The target was a density of 4.38 g/cm³, within 0.01 g/cm³, for CsSnI3 (cubic perovskite), to be reached by choosing the biaxial strain in the (111) plane. The calculations were done with PET-MAD-S 1.6 in UPET 0.3.1. Runs were possible only at -2.4, -1.6, -0.8 and 0 %.

The first calculation was done at 0 % and gave 4.36 g/cm³. The value so far was too low. Since stretching a crystal usually lowers its density, the next run used -0.8 %, which gave 4.39 g/cm³. The result matched the target of 4.38 g/cm³ within the tolerance, and no further runs were made.